Selecting from crystals that contain hafnium by Fermi velocity

Question: which of 8 crystals that contain hafnium has a Fermi velocity of 3.000 ×10⁵ m/s, within 0.100 ×10⁵ m/s? The Fermi velocity is calculated one candidate at a time with revPBE in GPAW 26.7.0. The calculations used structures previously relaxed with PBEsol. Already available for all candidates is the mean atomic mass:

```json
[
  {"candidate": "HfTi (P4/mmm)", "mean atomic mass (u)": 113},
  {"candidate": "ZrHfCN (P4/mmm)", "mean atomic mass (u)": 74},
  {"candidate": "HfTiCN (P4/mmm)", "mean atomic mass (u)": 63},
  {"candidate": "HfVCN (P4/mmm)", "mean atomic mass (u)": 64},
  {"candidate": "HfWCN (P4/mmm)", "mean atomic mass (u)": 97},
  {"candidate": "HfMoCN (P4/mmm)", "mean atomic mass (u)": 75},
  {"candidate": "HfTiAg (I4mm)", "mean atomic mass (u)": 111},
  {"candidate": "HfAu2 (I4/mmm)", "mean atomic mass (u)": 191}
]
```

Among crystals that contain hafnium, a higher mean atomic mass has mostly gone with a lower Fermi velocity in earlier results. The search uses this to pick candidates.

First candidate: HfVCN, Fermi velocity 4.347 ×10⁵ m/s.

Above target. Next is HfWCN, with a higher mean atomic mass of 97 u: 6.420 ×10⁵ m/s.

The rule of thumb fails for HfWCN: its result moved away from the target. So mean atomic mass is not the only factor. The search goes on. To bring the value down, HfAu2 is chosen for its higher mean atomic mass (191 u). Result: 2.932 ×10⁵ m/s.

This crystal meets the target within the tolerance. The search stops here.